Among 10 crystals of space group Pmc2_1, the one with a minimum optical phonon frequency of 50 cm⁻¹, within 2 cm⁻¹, is sought. The minimum optical phonon frequency is calculated with r2SCAN in the unnamed code for one candidate at a time.

The following table gives the known mean atomic mass of every candidate.

| candidate | mean atomic mass (u) |
|---|---|
| K2SrCdSb2 | 87.0 |
| ZnBeTe2 | 82.4 |
| MgCdTe2 | 98.0 |
| GaAlN2 | 31.2 |
| MgZnTe2 | 86.2 |
| HgCdTe2 | 142.1 |
| ZnBeSe2 | 58.1 |
| NiPtSi2 | 77.5 |
| ZrTiO4 | 33.8 |
| AlCdNO | 42.3 |

The choice of candidates is guided by earlier results for crystals of space group Pmc2_1, in which a higher mean atomic mass mostly goes with a lower minimum optical phonon frequency. As the first candidate, NiPtSi2 is calculated, and its minimum optical phonon frequency comes out as 75 cm⁻¹. A higher mean atomic mass is sought in the next candidate because the last result lies above the target. This leads to MgCdTe2, with 98.0 u, which gives 30 cm⁻¹. From the last two results, a linear estimate points to a mean atomic mass of roughly 88.9 u. Among those left, K2SrCdSb2 is closest with 87.0 u. It returns 49 cm⁻¹. The target is thereby met within the tolerance, and this crystal is taken as the one looked for.